### Screening crystals that contain silicon for a target effective electron mass

To find a crystal among 16 crystals that contain silicon with an effective electron mass of 0.591 mₑ, within 0.030 mₑ, the candidates were calculated one by one with PBEsol, using VASP 6.6.1. Before the search, the minimum direct gap of every candidate was available from earlier work, and these values were tabulated as follows.

```
candidate	minimum direct gap (eV)
La2CdSiO6 (R-3)	4.10
Si2GeSnO8 (Imm2)	2.57
Zn3In2Si3N8 (Pm)	0.66
BaSr3Si4N8 (Cm)	2.76
HfSi6C7 (R3m)	1.20
SiO2 (I4_1/amd)	6.74
ZnSi2GeO6 (R3)	3.33
SiGe2SnO8 (C2)	2.91
Hf2SiN4 (I-42d)	1.59
Cd3SiO5 (P4/nmm)	0.96
Si8GeSnC10 (R3m)	2.41
SiGe2SnO8 (Immm)	1.93
Si2GeSnO8 (C2/m)	2.53
SiGe2 (Imma)	0.33
Si3N4 (I-43d)	4.13
Sr2Ca2SiGe (Pmn2_1)	0.37
```

Among crystals that contain silicon, earlier results had shown that a larger minimum direct gap was mostly accompanied by a larger effective electron mass. I used this to choose the next candidate.

The first candidate was Si2GeSnO8 (C2/m), whose effective electron mass came out as 0.300 mₑ. To bring the value up, the search moved to a larger minimum direct gap: Si3N4, with 4.13 eV, gave 0.612 mₑ. This was the crystal that had been sought, and the search ended there.